### The mean nearest-neighbour distance of HfSnSe4 (P-3m1) and the pressure needed to hit the target

My goal was a mean nearest-neighbour distance of 2.6803 Å for HfSnSe4 (P-3m1), within 0.0020 Å, by adjusting the pressure. I did the calculations in CP2K at the rev-vdW-DF2 level. Runs are possible only at 0, 1.5, 3 and 6 GPa.

My first run, at 0 GPa, gave 2.7248 Å. The value so far was too high. Since pressure usually brings the atoms closer together, I knew which side to go to, and the next run at 1.5 GPa gave 2.7122 Å. From a linear estimate based on the last two results, the target should lie near 5.3 GPa. I ran the closest available setting, 6 GPa, and got 2.6802 Å. This meets the target of 2.6803 Å within the tolerance, and I ended the search after three runs.

I have put all of these runs in a table below, in the order they were done.

\begin{tabular}{lr}
\hline
pressure (GPa) & mean nearest-neighbour distance (Å) \\
\hline
0 & 2.7248 \\
1.5 & 2.7122 \\
6 & 2.6802 \\
\hline
\end{tabular}